**A search among crystals of four elements for a given effective electron mass**

The goal was to identify which of 12 crystals of four elements has an effective electron mass of 0.24 mₑ to within 0.05 mₑ. For this purpose, the effective electron mass was calculated with PBEsol in the unnamed plane-wave code, one candidate after another. The following table gives, for each candidate, the band gap known from earlier calculations.

| candidate | band gap (eV) |
|---|---|
| HfGaN2F (P-6m2) | 1.562 |
| LaScAl2O6 (I-42m) | 3.098 |
| Ba2SrSn3O9 (P4/mmm) | 1.001 |
| Al3InSb2As2 (C2) | 1.038 |
| MgZnIn4O8 (F-43m) | 1.566 |
| Ba2ZrPbO6 (I4/m) | 2.214 |
| SrCaCd4P4 (C2/m) | 0.806 |
| SrCaAu4O8 (I-4) | 1.666 |
| MgZnCd2Te4 (Amm2) | 0.964 |
| Zn10Te3SeS6 (P1) | 1.488 |
| CaZnSi2O6 (C2/c) | 4.146 |
| AlGa3SbAs3 (Pmm2) | 0.327 |

For crystals of four elements, a larger band gap has mostly been found alongside a larger effective electron mass in earlier results, which informed the order in which candidates were examined.

1. The initial calculation, for MgZnCd2Te4, gives 0.09 mₑ.
2. As the value lies below the target, the search continued with Al3InSb2As2, which has a larger band gap of 1.038 eV and gives 0.08 mₑ.
3. The result for Al3InSb2As2 did not follow the expected trend and moved away from the target, a reminder that the band gap is not all that matters. The search went on from there. As the value lies below the target, the search continued with Zn10Te3SeS6, which has a larger band gap of 1.488 eV and gives 0.13 mₑ.
4. A straight line through the last two results puts the target at a band gap of about 2.478 eV. Of those left, Ba2ZrPbO6 comes nearest (2.214 eV), and it gives 0.37 mₑ.
5. A straight line through the last two results puts the target at a band gap of about 1.821 eV. Of the candidates left, SrCaAu4O8 comes nearest, with 1.666 eV. It gives 2.09 mₑ.
6. Contrary to the rule of thumb, the result for SrCaAu4O8 moved away from the target, indicating that the band gap is not the sole factor, and the search continued with the remaining candidates. As the value lies above the target, the search continued with HfGaN2F, which has a smaller band gap of 1.562 eV and gives 0.21 mₑ.

This candidate is accordingly the crystal in question, which brought the search to an end.